### Lattice parameter c of GaIn3P4 (Amm2) as a function of share of P replaced by Se

The aim is to find the share of P replaced by Se at which GaIn3P4 (Amm2) has a lattice parameter c of 11.804 Å, within 0.005 Å. Method: MACE-MPA-0 in MACE 0.3.16. The search is limited to 0, 6.25, 12.5 and 25 %, as runs at other settings are not possible.

The search starts at 6.25 %, with a result of 11.787 Å. The value is below the target. With one run the direction is unknown, so a second run follows at 12.5 %. It gives 11.814 Å. No available setting reaches 11.804 Å within the tolerance. The results for 6.25 % and 12.5 %, which are neighbours, enclose it. Of these, 12.5 % is closer, giving 11.814 Å. Drawing a straight line between them, the target is met near 10.2 %.